Among 9 point defects in crystals that contain carbon, a crystal with a change in volume per atom of 4.0 % is sought, within a tolerance of 0.1 %. Each candidate is calculated in turn, with PET-MAD-S 1.6 in UPET. From previous calculations, the following values of the distance to the site's neighbours are known for the candidates.

```
candidate  crystal structure                      defect  mean distance to neighbours (Å)
Ti5Al2C3                R-3m                     16.7% N                             2.12
Hf4CN3                 Pm-3m  Ta-doped, cell of 32 atoms                             2.28
NbSiC2                  P3m1  As-doped, cell of 36 atoms                             2.42
Ti3NbC4                 R-3m                     6.25% P                             2.35
Nb3CN2                 P-6m2  Ti-doped, cell of 24 atoms                             2.21
HfTiNbC3                P3m1                     8.33% N                             2.28
Zr4CN3                  R-3m  Hf-doped, cell of 32 atoms                             2.30
Si3Ge3SnC               Pmm2   B-doped, cell of 32 atoms                             2.10
Ge5C                   I-4m2  Al-doped, cell of 30 atoms                             2.50
```

Among point defects in crystals that contain carbon, a larger distance to the site's neighbours has in earlier results mostly gone with a larger change in volume per atom, and the selection is made accordingly.

1. The search began with Ti-doped Nb3CN2. Its change in volume per atom came out as -1.0 %.
2. The result falls short of the target. The next candidate is therefore Al-doped Ge5C, whose distance to the site's neighbours is larger at 2.50 Å. Its result was 4.0 %.

The result matches the target of 4.0 %, so this is the crystal that was looked for. The search took two runs.